Our question is which of 8 crystals of space group C2/m has a formation energy of −2.974 eV/atom, allowing a tolerance of 0.100 eV/atom. We calculate the formation energy with optB88-vdW in SIESTA, one candidate after another.

We can draw on earlier calculations here, since they give the volume per atom of every candidate. The table that follows summarizes them.

| candidate | volume per atom (Å³) |
|---|---|
| TaNb4As5 | 18.78 |
| InCu7O4 | 14.65 |
| TaNb4P5 | 16.61 |
| HfW3O8 | 11.70 |
| TaNbV2O8 | 11.12 |
| In3Ag2Sn | 24.00 |
| TaNb4N5 | 10.98 |
| ZrHf3O8 | 12.78 |

To choose among the candidates, we rely on earlier results for crystals of space group C2/m. In those, a larger volume per atom has mostly been accompanied by a higher formation energy.

The first candidate is TaNb4P5, and the calculation gives a formation energy of −0.618 eV/atom.

The result is too high. Following our rule, we turn to TaNbV2O8, which has a smaller volume per atom of 11.12 Å³, and obtain −2.961 eV/atom.

That is close enough to −2.974 eV/atom, which makes this crystal the one we wanted. We needed two runs to find it.